A wanted Debye temperature among crystals that contain chromium

The search covers 15 crystals that contain chromium and looks for a Debye temperature of 361.67 K ± 10.00 K. Each candidate gets its own PET-OMat-S calculation in UPET.

Earlier calculations supply the volumes per atom listed here for all candidates.

| candidate | structure | volume per atom (Å³) |
|---|---|---|
| HfCrN2 | P-3m1 | 10.682 |
| Hf2CrCN2 | P3m1 | 10.966 |
| Cr3Mo3Sn2 | R32 | 15.342 |
| CrCoGe2 | P2_1 | 13.189 |
| MnCrBi2 | P-3m1 | 23.331 |
| CrWP2 | P3m1 | 13.552 |
| TaNbCrN3 | P3m1 | 10.146 |
| CrWO6 | P2_1 | 13.450 |
| Nb2Cr2CN | P4mm | 11.578 |
| MnCrSe2 | P-3m1 | 18.866 |
| Sr2HfCrO6 | P4/mmm | 13.010 |
| NbCr2MoN2 | P4mm | 10.994 |
| Cr2CdS4 | spinel | 19.612 |
| NaCrMoS4 | P2/m | 20.257 |
| Zr2HfCrN4 | C2/m | 11.259 |

Earlier results for crystals that contain chromium show a trend: as the volume per atom grows, the Debye temperature mostly falls. This trend steers the choice of the next candidate.

The candidate Nb2Cr2CN goes first and gives 621.48 K. That is too high, so the next candidate has a larger volume per atom: Cr2CdS4, at 19.612 Å³. It gives 298.95 K. The linear estimate from the last two results is a volume per atom of about 18.050 Å³. The nearest remaining candidate is MnCrSe2, at 18.866 Å³, which gives 267.26 K. The result for MnCrSe2 breaks the expected trend and moves away from the target, so more than the volume per atom counts. Since the value is too low, we choose Cr3Mo3Sn2, whose volume per atom is smaller at 15.342 Å³. Its result is 358.65 K. This crystal is the one the search looks for, and the search ends after four runs.